### Reaching a target maximum zone-centre phonon frequency without LO shift in FeNi (P4/mmm) by varying the biaxial strain in the (001) plane

Which biaxial strain in the (001) plane gives FeNi (P4/mmm) a maximum zone-centre phonon frequency without LO shift of 302.5 cm⁻¹, within 0.4 cm⁻¹? We find out by calculation with PBEsol in VASP 6.6.1. Only the settings -4.5, -3, -1.5 and 0 % are open to us.

The starting point is -1.5 %. There the value is 301.7 cm⁻¹. The value lies below the target. One point does not fix the direction. So we try -3 % next, which gives 302.6 cm⁻¹. The target was 302.5 cm⁻¹. This result lies within the tolerance, so we stop after two runs. Exactly 302.5 cm⁻¹ would correspond to about -2.83 %, interpolated between the runs.